This section identifies which of 15 films with (11-20) faces reaches an electron affinity of 3.0 eV to within 0.1 eV. Each candidate is calculated in turn with HSE06@PBE in GPAW. All structures used here were relaxed beforehand with PBE. For each candidate, the band gap from earlier calculations is given below.

```
candidate        crystal structure                    film  band gap (eV)
RbKY2F8(11-20)                   –  8 Å, Rb at the surface            8.4
AlInAsP(11-20)                 R3m                   8.2 Å            2.0
Cs2PdC2(11-20)               P-3m1                   8.6 Å            1.9
BP(11-20)                 wurtzite                  14.4 Å            1.5
Zn2SeS(11-20)                  R3m                   7.9 Å            3.1
CdHgS2(11-20)                 P3m1                   8.4 Å            2.1
AlInAs2(11-20)                 R3m                   8.4 Å            1.8
MgZnO2(11-20)                  R3m                   6.5 Å            3.7
Mg2PCl(11-20)                 P3m1                   7.9 Å            2.3
Al2O3(11-20)                   R3m                  10.6 Å            5.0
Cs2O(11-20)                   R-3m                   6.4 Å            1.9
LaYO3(11-20)                  P3m1                   9.5 Å            4.2
LiGaAsI(11-20)                 R3m                  10.4 Å            1.7
Mg3Se2S(11-20)                P3m1                   4.2 Å            4.1
AlB2SbP2(11-20)               P3m1                   7.2 Å            1.0
```

Earlier results for films with (11-20) faces link a larger band gap to a smaller electron affinity in most cases, and the candidates are chosen accordingly.

The first candidate is BP(11-20), with a calculated electron affinity of 4.1 eV. Since the result exceeds the target, the next candidate has a larger band gap. This is Zn2SeS(11-20) (3.1 eV), which gives 3.5 eV. The linear estimate from the last two results places the target near a band gap of 4.4 eV. The closest remaining candidate is LaYO3(11-20), at 4.2 eV, which yields 1.1 eV. A straight line through the two most recent results meets the target at a band gap near 3.3 eV. The nearest remaining candidate, MgZnO2(11-20) with 3.7 eV, gives 3.4 eV. Linear estimation from the last two results points to a band gap of about 3.8 eV. We take Mg3Se2S(11-20), whose band gap of 4.1 eV is the closest available, and obtain 3.0 eV. The search is thus complete after five runs, with this crystal as the result.